The task is to find which of 10 crystals of space group P-4m2 that contain carbon has a density of 4.2 g/cm³, within 0.2 g/cm³. For this, the density of one candidate after another is calculated with PET-OMat-S, using UPET.

The mean atomic mass of each candidate is already known and is listed in the following table.

| candidate | mean atomic mass (u) |
|---|---|
| VSiC2 | 25.76 |
| GePb2C | 124.76 |
| SnGeSiC | 57.86 |
| VSi5C6 | 21.95 |
| MgScInC2 | 41.62 |
| Ti3C2F | 31.10 |
| Sn3C | 92.04 |
| Mn3In2Re3C2 | 97.71 |
| La3V3Tl2C2 | 100.23 |
| SiC3 | 16.03 |

In earlier results for crystals of space group P-4m2 that contain carbon, crystals with a higher mean atomic mass mostly showed a higher density. Candidates are therefore picked with this trend in mind. To begin with, the density of Sn3C is calculated. It is 6.1 g/cm³. A lower mean atomic mass should bring the value down, so MgScInC2 is chosen, with 41.62 u. Its result is 4.2 g/cm³. The crystal that was sought has thus been found.